# Crystals that contain nitrogen: selection by band gap

Calculations with RPBE in Quantum ESPRESSO 7.5, made for one candidate at a time, are used to identify which of 10 crystals that contain nitrogen has a band gap of 1.48 eV, within 0.07 eV. Before these calculations, all structures had been relaxed using PBE. Listed below is the mean atomic mass of each candidate, known before the search.

```
candidate  structure  mean atomic mass (u)
Hf3NbN4         R-3m                    86
Mg3Al2N4        C2/c                    20
HfTiCN           R3m                    63
Si5PbN8           Pm                    33
Sc3In2N5        C2/m                    43
Mg3Ga2N4        C2/c                    30
ZrIn2S2N2      P-6m2                    59
VN          wurtzite                    32
Zr2NCl         P-6m2                    58
Mg3In2N4        C2/c                    40
```

Among crystals that contain nitrogen, a higher mean atomic mass has mostly gone with a smaller band gap in earlier results. The choice of candidate follows this.

The first candidate is Hf3NbN4, with a calculated band gap of 0.00 eV. A lower mean atomic mass is needed after this low result, and Zr2NCl, at 58 u, is calculated next, giving 0.00 eV. The value is below the target. Moving to a lower mean atomic mass, the search turns to Mg3Ga2N4 (30 u), which gives 1.51 eV. That crystal meets the target of 1.48 eV, and the search stops here.